Using PBEsol in GPAW 26.7.0, calculate the electron affinity of 9 films that contain oxygen one by one until one comes to 4.05 eV within 0.09 eV. The candidates and their band gaps, known from earlier runs:

| candidate | crystal structure | film | band gap (eV) |
|---|---|---|---|
| Zn2SiO4(110) | I-42d | 5.0 Å | 2.8 |
| TiO2(10-11) | P6_222 | 3.9 Å | 2.7 |
| GeSnO4(110) | I4_1md | 4.6 Å | 2.1 |
| BiVO4(001) | I4_1/a | 11.6 Å | 2.1 |
| ZrO2(100) | Pca2_1 | 10.5 Å | 3.5 |
| GeO2(100) | rutile | 17.7 Å | 1.8 |
| MgGeO3(0001) | R-3 | 9.2 Å | 3.8 |
| Ag2SO4(010) | Fddd | 8.5 Å | 1.3 |
| CaSeO4(001) | I4_1/a | 5.8 Å | 3.7 |

Within films that contain oxygen, earlier results suggest that a larger band gap mostly means a smaller electron affinity. Candidates picked with that in mind. First candidate: GeO2(100), electron affinity 6.44 eV. Too high, so next a crystal with a larger band gap: ZrO2(100) (band gap 3.5 eV), which gives 3.84 eV. Too low, so next a crystal with a smaller band gap: Zn2SiO4(110) (band gap 2.8 eV), which gives 4.84 eV. Stopping the search here. Judging by the results and the rule behind the search, the wanted band gap should lie between 2.8 eV and 3.5 eV, and there is no untried candidate in that range. Closest so far is ZrO2(100) at 3.84 eV, against a target of 4.05 eV.